We wish to identify which of 13 crystals that contain titanium comes within 0.10 eV/atom of a formation energy of -0.80 eV/atom. Each candidate is calculated separately in VASP with r2SCAN. We start from earlier calculations, which provide the mean nearest-neighbour distance of each candidate. The following table summarizes them.

| candidate | structure | mean nearest-neighbour distance (Å) |
|---|---|---|
| Ca2ZrTiO6 | P4/mmm | 2.11 |
| Ti2TaSiC2 | P-6m2 | 2.23 |
| TiSi3O8 | P3m1 | 1.62 |
| ZrTiW2N4 | I-4m2 | 2.15 |
| ZrHf2TiWN5 | Imm2 | 2.19 |
| LuTi2BiO6 | P4/mmm | 2.10 |
| Zr3TiO8 | P4/mmm | 2.17 |
| ZrHfTi2N4 | Cmmm | 2.20 |
| TiMnO3 | R3c | 1.92 |
| Ti2AlPt | P3m1 | 2.70 |
| TiWSi4 | Cmme | 2.62 |
| TiVF6 | Fm-3m | 1.91 |
| TiNbV2O8 | P2/m | 1.94 |

To choose among the candidates, we can draw on earlier results for crystals that contain titanium. In these, crystals with a larger mean nearest-neighbour distance mostly have a higher formation energy.

To begin with, we calculate TiNbV2O8 and find a formation energy of -2.91 eV/atom. The result lies below the target. We therefore turn to TiWSi4, which has a larger mean nearest-neighbour distance of 2.62 Å, and obtain -0.34 eV/atom. The result lies above the target. We therefore turn to Ti2TaSiC2, which has a smaller mean nearest-neighbour distance of 2.23 Å, and obtain -0.86 eV/atom. This is the crystal we were looking for, and the search ends here after three runs.